### Setting the volume per atom of HfTi3N4 (C2/m) by varying the biaxial strain in the (100) plane

Which biaxial strain in the (100) plane gives HfTi3N4 (C2/m) a volume per atom of 10.11 Å³, within 0.02 Å³? We address this with SevenNet-0 calculations in SevenNet. Calculations are available only at -2.4, -1.2, 0, +1.2 and +2.4 %.

Our first run uses 0 % and returns 10.20 Å³. The result to date is too high. The next step follows from the fact that stretching a crystal usually gives it more volume. Setting −2.4 % gives 9.99 Å³.

Fitting a straight line to the last two points gives roughly −1.0 %. The nearest setting we can use is −1.2 %. It returns 10.10 Å³. It matches 10.11 Å³ within the tolerance. The search ends after three runs.